Target: a bulk modulus of 70 GPa, within 1 GPa. Candidates: 13 crystals of four elements. Each is calculated in turn with GFN1-xTB, using tblite. The mean nearest-neighbour distance of each candidate is known from earlier calculations and listed below.

| candidate | structure | mean nearest-neighbour distance (Å) |
|---|---|---|
| AlGa3SbP3 | Amm2 | 2.42 |
| Si2Ge4SnPb | Cm | 2.50 |
| Al7SbAs2P4 | Cm | 2.39 |
| Al2InAsP4 | P3m1 | 2.42 |
| Ga3InAsN3 | P3m1 | 2.11 |
| Ga8SbAsP6 | Cm | 2.45 |
| AlGaAsP | Pm | 2.40 |
| Al2Ga4As5P | P3m1 | 2.45 |
| Al2InAuP4 | Pmm2 | 2.40 |
| AlGaIn2P4 | P-4m2 | 2.45 |
| ZrTi5C2N2 | C2 | 2.05 |
| Al2Ga4As5P | Cm | 2.43 |
| NbW3Se2S6 | P3m1 | 2.44 |

For crystals of four elements, a larger mean nearest-neighbour distance has mostly gone with a lower bulk modulus in earlier results, and the choice follows this.

For Al2Ga4As5P (P3m1), the first candidate, the bulk modulus is 61 GPa. The value falls short of the target, so the choice moves to a smaller mean nearest-neighbour distance. Al2InAsP4 (2.42 Å) gives 67 GPa. To raise the result, the next crystal has a smaller mean nearest-neighbour distance: AlGaAsP, 2.40 Å, giving 64 GPa. AlGaAsP does not follow the guide, as its result moved away from the target. So more than mean nearest-neighbour distance matters, and the search continues. To raise the result, the next crystal has a smaller mean nearest-neighbour distance: Al7SbAs2P4, 2.39 Å, giving 70 GPa. This crystal meets the target 70 GPa, and the search ends.